At which pressure does the mean nearest-neighbour distance of PbS (rock salt) reach 3.040 Å, to within 0.004 Å? Calculations with LAK in VASP 6.6.1 can answer that. The calculations can only be run at a fixed set of settings: 0, 1.5, 3 and 4.5 GPa.

At 1.5 GPa, the starting point, the result is 3.013 Å. It is well established that pressure usually brings the atoms closer together. Given that the current value is too low, 0 GPa is the natural next choice, and it yields 3.039 Å. Close enough: the search is complete.